At which strain along [111] under uniaxial stress does the band gap of GaN (rock salt) reach 1.438 eV, within 0.006 eV? HSE06@PBE calculations in GPAW 26.7.0 answer this. The geometries were relaxed with PBE prior to these calculations. The answer is limited to the computed settings, which are -0.8, 0, +0.8 and +1.6 %.

A first calculation at 0 % yields 1.425 eV. Since the result falls short of the target and a single run cannot show the direction, -0.8 % is tried next. The result is 1.440 eV. The result lies within the tolerance, and the search stops here.